The aim is to find, among 9 films that contain tin, one with a surface energy of 1.68 J/m² to within 0.05 J/m². Candidates are calculated one after another using MACE-MPA-0 in MACE 0.3.16. For each candidate, the mean nearest-neighbour distance is known from earlier calculations and is given here.

| candidate | crystal structure | film | mean nearest-neighbour distance (Å) |
|---|---|---|---|
| IrSnO4(110) | I4_1md | 6.9 Å | 1.986 |
| GeSnO4(100) | Pmn2_1 | 7.7 Å | 1.918 |
| SnSe(110) | rock salt | 6.3 Å | 2.946 |
| ZnSnN2(11-20) | P-6m2 | 3.6 Å | 2.087 |
| SnPb4Te3S2(11-20) | R-3m | 4.4 Å | 2.877 |
| Ni3Sn4(110) | C2/m | 7.8 Å | 2.575 |
| CoSn(10-10) | P6/mmm | 7.5 Å | 2.540 |
| AuSn4(001) | Ccce | 12.9 Å | 2.842 |
| Zr2NiPtSn2(11-20) | R3m | 6.7 Å | 2.637 |

For films that contain tin, earlier results indicate that the surface energy is mostly lower where the mean nearest-neighbour distance is larger. This trend guides the choice.

First in line is Zr2NiPtSn2(11-20). Its calculated surface energy is 1.54 J/m². The value is below the target. Moving to a smaller mean nearest-neighbour distance, the search turns to CoSn(10-10) (2.540 Å), which gives 1.26 J/m². The result for CoSn(10-10) moved away from the target, against the rule of thumb, so the mean nearest-neighbour distance is not all that determines the outcome. The search continues. Because the last result is too low, ZnSnN2(11-20) is chosen next for its smaller mean nearest-neighbour distance, 2.087 Å. It yields 1.07 J/m². Against expectation from the mean nearest-neighbour distance, the value for ZnSnN2(11-20) lies further from the target. Other factors evidently play a part, and the search continues. Because the last result is too low, GeSnO4(100) is chosen next for its smaller mean nearest-neighbour distance, 1.918 Å. It yields 1.65 J/m². That crystal meets the target of 1.68 J/m², and the search stops here.